### A target Debye temperature among crystals of two elements

Using the unnamed code at the PBE+SOC level, we looked for a crystal among 8 crystals of two elements whose Debye temperature is 870 K, within 30 K, one calculation at a time.

The table lists the known mean atomic mass of every candidate.

```
candidate	structure	mean atomic mass (u)
NbC	rock salt	52.46
HfN	rock salt	96.25
ScN	rock salt	29.48
HfC	rock salt	95.25
TiC	rock salt	29.94
NbN	rock salt	53.46
CdSe	wurtzite	95.69
BaCa3	Fm-3m	64.39
```

For crystals of two elements, earlier results show that a higher mean atomic mass mostly goes with a lower Debye temperature. The choice of candidate follows this.

Starting with HfC, we obtain 538 K.

That is too low, so next is a crystal with a lower mean atomic mass: BaCa3, at 64.39 u. It gives 168 K.

With BaCa3 the result drifted away from the target, against expectation from the mean atomic mass. So the mean atomic mass is not all that counts, and we went on. Since the value falls short, we chose ScN, with a lower mean atomic mass of 29.48 u, and obtained 881 K.

This is the crystal sought, so the search ends here.